The task for Ge2TeS (Pm) is to find the biaxial strain in the (001) plane that brings its band gap to 0.33 eV, within 0.02 eV, using PBE calculations in GPAW 26.7.0. Available settings for the runs: -1.6, 0, +0.8 and +1.6 %, and no others.

First run at 0 %: 0.19 eV. The value lies below the target. Since one run cannot tell which direction helps, a second is made at +0.8 %, with 0.27 eV. A straight line through the last two runs reaches the target near +1.40 %. The nearest available setting is +1.6 %, which gives 0.34 eV. This meets the tolerance. Search finished.